Runs with PBEsol in VASP were used to locate the biaxial strain in the (100) plane at which the in-plane stress of BaSrO4 (Cmmm) equals 0.73 GPa to within 0.20 GPa. Runs are restricted to the following settings: -1, -0.5, +0.5 and +1 %.

I started at +1 %, which gives 1.57 GPa.

So far the value is too high. The next setting follows from the fact that more stretching needs more tensile stress, which points to +0.5 %. Its result is 0.82 GPa. This is close enough to 0.73 GPa, and the search ends after two runs.